## The share of Mg replaced by Cd at which MgO (rock salt) attains a specified shear modulus

The aim is to find the share of Mg replaced by Cd at which MgO (rock salt) attains a shear modulus of 78.9 GPa (tolerance 4.0 GPa). Calculations with PBEsol in VASP are used to answer this. Only the settings 0, 25, 50, 75 and 100 % are accessible to the calculations.

A first calculation is made at 100 %, with the result 49.1 GPa.

An extreme setting was used for the first run, and the resulting value fell short of the target. The remaining settings all lie on one side of it. Of these, 50 % came next and gave 70.5 GPa.

From the last two runs, a linear estimate puts the target at approximately 30 %. The nearest setting that can be used is 25 %, which gives 90.0 GPa.

The search ends without a suitable setting. Settings 25 % and 50 % are adjacent and bracket the target of 78.9 GPa, but both results fall outside the tolerance. Of the two, 50 % comes closest, at 70.5 GPa. A straight line between them would meet the target near 39 %.